This section determines the pressure for which CoPd (R-3m) attains a density of 10.94 g/cm³, to within 0.03 g/cm³, using PBEsol calculations in VASP. The calculations are possible at the settings 0, 3, 6, 9 and 12 GPa and at no others.

The search begins at 6 GPa, where the result is 11.07 g/cm³. Pressure raises the density, as is known from physics. With the current value too high, this fixes the side on which the next setting lies, and 0 GPa was therefore run. Its result was 10.78 g/cm³. A linear estimate from the last two points puts the target at roughly 3.3 GPa. The next run is therefore made at 3 GPa, the nearest available setting, and gives 10.93 g/cm³. At 3 GPa, the value of 10.93 g/cm³ satisfies the target, so the search ends here, having required three runs.